The target is a band gap of 0.670 eV ± 0.010 eV for Si4SnC5 (P3m1). The required biaxial strain in the (0001) plane is found from PBEsol runs in GPAW. The accessible settings are restricted to -0.75, 0, +0.75 and +1.5 %.

The first run, at 0 %, gives 0.759 eV. The result lies above the target. To find the direction, we calculate at -0.75 % and obtain 0.666 eV. With this result within tolerance, the search for 0.670 eV ends.